Calculations with TASK in GPAW were used to find the strain along [001] under uniaxial stress at which the minimum direct gap of BaO2 (I4/mmm) came to 3.64 eV, to within 0.01 eV. All crystals were taken in structures that had already been relaxed with HSE06. Runs were available for -3, -2, -1 and 0 %, and only for these.

The search began at −1 %, which gave 3.71 eV. The first value exceeded the target, and a second run at −3 % was needed to find the direction. It gave 3.64 eV. With this the target of 3.64 eV was met within the tolerance, and the search stopped.